## Matching a target band gap within a set of crystals that contain tin

Our question is which of 10 crystals that contain tin has a band gap of 1.222 eV, allowing a tolerance of 0.050 eV. We calculate the band gap with PBE+D3(BJ) in the unnamed plane-wave code, one candidate after another. For each candidate we also know the formation energy from previous calculations. These values are collected in the following table.

| candidate | formation energy (eV/atom) |
|---|---|
| SnSeICl (Cm) | -0.4411 |
| ZnSn3O4 (Fmm2) | -1.2476 |
| Sn2TeSe3 (P3m1) | -0.1531 |
| Sn2TeS3 (P2_1/m) | -0.3933 |
| ZrTi2SnTe8 (P2/m) | -0.5533 |
| MgZnSn2O4 (P4/nmm) | -1.5216 |
| Zr2TiSnN4Cl4 (Fmm2) | -1.3588 |
| ZnSn2O3 (P2_1/m) | -1.2145 |
| HfSnSeS3 (C2/m) | -0.9986 |
| PtSnSe2S2 (C2/m) | -0.4131 |

Earlier results for crystals that contain tin show that those with a higher formation energy mostly have a smaller band gap, and we can use this to guide our choice.

1. The first candidate is SnSeICl, and the calculation gives a band gap of 0.000 eV.
2. That falls short of the target, so we move to a lower formation energy and calculate MgZnSn2O4 (-1.5216 eV/atom). The result is 1.400 eV.
3. A linear estimate from the last two results gives a formation energy of about -1.3842 eV/atom. The closest remaining candidate is Zr2TiSnN4Cl4, at -1.3588 eV/atom. The result is 1.319 eV.
4. Estimate by straight line: formation energy ≈ -1.1638 eV/atom. Next ZnSn2O3 (-1.2145 eV/atom): 0.865 eV.
5. From a linear estimate based on the last two results, the target lies at a formation energy of about -1.3280 eV/atom. Among those left, ZnSn3O4 is nearest (-1.2476 eV/atom) and gives 1.211 eV.

With this result we have found the crystal we were after, and no further calculations are needed. In total, the search for 1.222 eV took five runs.